## Finding the pressure that gives Al3GaAu2 (Pmmm) a target mean nearest-neighbour distance

At which pressure does the mean nearest-neighbour distance of Al3GaAu2 (Pmmm) reach 2.6613 Å, within 0.0050 Å? We answer this with PBE calculations in VASP 6.6.1. We can only run the calculation at the following settings: 0, 3, 6 and 9 GPa.

We begin with 0 GPa, which gives 2.7007 Å. The current value is too high, and since pressure usually brings the atoms closer together, we choose 6 GPa for the next run. It yields 2.6458 Å. Drawing a straight line through the last two points, we expect the target at about 4.3 GPa. At 3 GPa, the nearest setting we can use, the result is 2.6710 Å. Here the search ends without a match. The results for 3 GPa and 6 GPa lie on either side of 2.6613 Å, and both are outside the tolerance. The better of the two is 3 GPa, at 2.6710 Å. Linear interpolation puts the target at about 4.2 GPa.